Searching crystals of space group P3m1 for a given density

Which of 10 crystals of space group P3m1 has a density of 3.6 g/cm³, within 0.1 g/cm³? The density was calculated for one candidate at a time with PBEsol+D3(BJ) in GPAW.

The known mean atomic masses of the candidates are as follows.

| candidate | mean atomic mass (u) |
|---|---|
| Ca2SbI | 82.2 |
| SiC | 20.0 |
| GaInSb2 | 107.0 |
| Zn3BeS4 | 41.7 |
| Zn3BeTe4 | 89.4 |
| Ga4TeSeS2 | 68.7 |
| Ba2SbI | 130.8 |
| GaAlSb2 | 85.1 |
| B3AsP2 | 28.2 |
| Zn3BeSe4 | 65.1 |

Within crystals of space group P3m1, the mean atomic mass and the density have mostly risen together in earlier results, those with a higher mean atomic mass having a higher density. The next candidate is chosen accordingly. The search begins with GaInSb2, which gives 5.9 g/cm³. As the result exceeds the target, the search moves to a lower mean atomic mass. The next candidate, SiC (20.0 u), yields 3.3 g/cm³. Linear estimate from the last two points: target at a mean atomic mass of about 30.0 u. Closest remaining candidate: B3AsP2, at 28.2 u. Result: 3.9 g/cm³. With three runs completed, the search is closed without a result. The wanted crystal is expected to have a mean atomic mass somewhere between 20.0 u and 28.2 u, according to the results and the rule followed throughout, and no untried candidate meets this condition. The closest value was 3.9 g/cm³, found for B3AsP2.